### Finding the shear strain between [100] and [001] at which NbSi2 (I4/mmm) reaches a target Fermi velocity

At which shear strain between [100] and [001] does the Fermi velocity of NbSi2 (I4/mmm) reach 8.46 ×10⁵ m/s, within 0.02 ×10⁵ m/s? This question is answered by calculations with HSE06 in VASP 6.6.1. The calculations use structures that had previously been relaxed with r2SCAN. Calculations can be carried out only at the following settings: 0, +2.25, +4.5 and +6.75 %.

At +2.25 %, the calculation yields 8.75 ×10⁵ m/s. The result exceeds the target. With only one run, the direction is not yet known, so +6.75 % is tried next, giving 8.47 ×10⁵ m/s. This agrees with the target of 8.46 ×10⁵ m/s within the tolerance, which concludes the search after two runs.